## Searching among crystals that contain sulfur for a chosen Fermi velocity

In this example we have 12 crystals that contain sulfur and want to find one whose Fermi velocity is 6.790 ×10⁵ m/s, within 0.200 ×10⁵ m/s. The Fermi velocity is calculated for one candidate at a time, using LDA in Quantum ESPRESSO 7.5. The geometry of each crystal was taken from a previous relaxation, which used rev-vdW-DF2 as its method. We already know the mean atomic mass for all candidates, and it is listed below.

| candidate | structure | mean atomic mass (u) |
|---|---|---|
| CdSnS2 | P4mm | 73.8 |
| HgSnS2 | P4mm | 95.9 |
| VS2 | CdI2 type | 38.4 |
| WS2 | R-3m | 82.7 |
| WS2 | CdI2 type | 82.7 |
| TiSeS | P3m1 | 53.0 |
| HgPbS2 | Amm2 | 118.0 |
| CrS2 | CdI2 type | 38.7 |
| ZnSnS2 | P4mm | 62.1 |
| ZnPbS2 | P4mm | 84.2 |
| Fe2SeS | P4mm | 55.7 |
| Hg2SeS | Amm2 | 128.1 |

We can let earlier results guide the search. Among crystals that contain sulfur, those with a higher mean atomic mass have mostly also shown a higher Fermi velocity.

The first candidate is HgSnS2, and the calculation gives a Fermi velocity of 8.578 ×10⁵ m/s. This is too high, so we next try a crystal with a lower mean atomic mass: ZnSnS2, whose mean atomic mass is 62.1 u. It gives 4.326 ×10⁵ m/s. The result is too low. Following our rule, we turn to ZnPbS2, which has a higher mean atomic mass of 84.2 u, and obtain 4.756 ×10⁵ m/s. At this point the search has come to an end without a match. Judging from the results so far and the rule that guided the search, the crystal we are looking for should have a mean atomic mass between 84.2 u and 95.9 u. However, none of the candidates we have not yet tried falls in that range, so there is nothing left to test. The closest result we obtained was that of HgSnS2, at 8.578 ×10⁵ m/s, after three runs in total.